Exercise: choosing from crystals of two elements by Young's modulus

We searched among 15 crystals of two elements for one with a Young's modulus of 117 GPa, within 10 GPa, calculating the Young's modulus of one candidate at a time with PBEsol in VASP 6.6.1.

The mean nearest-neighbour distance of each candidate was already known from earlier calculations and is listed below.

| candidate | structure | mean nearest-neighbour distance (Å) |
|---|---|---|
| HfAg | P4/nmm | 2.8516 |
| HfNi2 | cubic Laves | 2.5517 |
| NiW3 | Fm-3m | 2.6648 |
| SrP | P-62m | 2.6678 |
| LaAs | zinc blende | 2.9102 |
| YMg | P-6m2 | 3.3034 |
| CaPd2 | cubic Laves | 2.8443 |
| BaMg2 | P6_3/mmc | 3.3764 |
| Co7Pt | Fm-3m | 2.5033 |
| TiO | NiAs type | 2.1357 |
| YB6 | Pm-3m | 1.8167 |
| NbPt2 | Immm | 2.7828 |
| SiO2 | P1 | 1.6216 |
| NaBi | P4/mmm | 3.3997 |
| PtBi2 | Pa-3 | 2.7774 |

The choice was guided by earlier results for crystals of two elements: among them, a larger mean nearest-neighbour distance mostly came with a lower Young's modulus. We began with NbPt2 and obtained 324 GPa. Since the last result was too high, a candidate with a larger mean nearest-neighbour distance was taken. For NaBi (3.3997 Å), 44 GPa was obtained. Treating the last two results as lying on a straight line suggested a mean nearest-neighbour distance of about 3.2389 Å, so YMg, with 3.3034 Å, was calculated next, yielding 40 GPa. The result for YMg moved away from the target, against the rule of thumb, so mean nearest-neighbour distance was not all that counted. The search went on. Since the value was below the target, the search moved to a smaller mean nearest-neighbour distance with LaAs, at 2.9102 Å, which gave 7 GPa. Against expectation, LaAs took the result further from the target. This showed that more than mean nearest-neighbour distance was involved, and the search continued. Since the value was below the target, the search moved to a smaller mean nearest-neighbour distance with CaPd2, at 2.8443 Å, which gave 117 GPa. With the value inside the tolerance around the target of 117 GPa, this crystal was the answer, found after five runs.